Choice of biaxial strain in the (001) plane for a target mean nearest-neighbour distance in ZrTiH4 (C2/m)

We look for the biaxial strain in the (001) plane at which ZrTiH4 (C2/m) has a mean nearest-neighbour distance of 1.9197 Å, within 0.0006 Å. The runs use PBEsol in SIESTA. Admissible settings: -3, -2, -1 and 0 %. No intermediate values can be computed.

Starting at 0 % gives 1.9317 Å. The value so far is too high. Since stretching a crystal usually moves its atoms apart, the next run uses -2 %. It gives 1.9243 Å.

The linear estimate from the last two runs is about -3.2 %. The next run is at the nearest setting, -3 %, and gives 1.9198 Å. The deviation from the target 1.9197 Å is within the tolerance. The search ends here.

The table below collects every run described so far, in the sequence in which they were performed.

```
strain (%)  mean nearest-neighbour distance (Å)
0                                        1.9317
-2                                       1.9243
-3                                       1.9198
```